Among 9 germanium vacancies, one with a defect formation energy of 7.9 eV, within 0.4 eV, is to be found. Candidates are calculated one by one with PBEsol in VASP. We start from known values. The outward shift of the neighbours of each candidate has been calculated before, and the table shows the results.

| candidate | crystal structure | defect | mean outward shift of neighbours (Å) |
|---|---|---|---|
| ZrHfGe2O8 | P422 | Ge vacancy, cell of 23 atoms | 0.108 |
| Si5Ge2 | R3m | Ge vacancy (site 4 of 4), cell of 41 atoms | -0.394 |
| YTaGe2O8 | I-4m2 | Ge vacancy (site 2 of 2), cell of 35 atoms | 0.080 |
| Si3Ge2SnC2 | R3m | Ge vacancy (3-fold site), cell of 31 atoms | -0.468 |
| Ge3Sn2Te2Se3 | Cm | Ge vacancy (site 1 of 3), cell of 29 atoms | 0.023 |
| Zn2GeO4 | I-42d | Ge vacancy, cell of 27 atoms | 0.124 |
| SiGeSnN4 | Pm | Ge vacancy (site 2 of 2), cell of 27 atoms | 0.061 |
| Si2GeC | R3m | Ge vacancy (site 2 of 2), cell of 31 atoms | -0.509 |
| Zr2SiGeS2 | P-4m2 | Ge vacancy, cell of 23 atoms | -0.031 |

Earlier calculations on germanium vacancies show that the defect formation energy mostly increases with the outward shift of the neighbours. This rule, which we apply only to germanium vacancies, guides the choice. Our first choice is the Ge vacancy in Zr2SiGeS2, which gives 2.1 eV. We are below the target, so we move to the Ge vacancy in Zn2GeO4, with a larger outward shift of the neighbours of 0.124 Å. Its result is 11.2 eV. From a straight line through the last two results we estimate an outward shift of the neighbours of 0.068 Å. The nearest candidate left is the Ge vacancy in SiGeSnN4, with 0.061 Å, giving 8.0 eV. Since this crystal meets the target, the search is finished after three runs.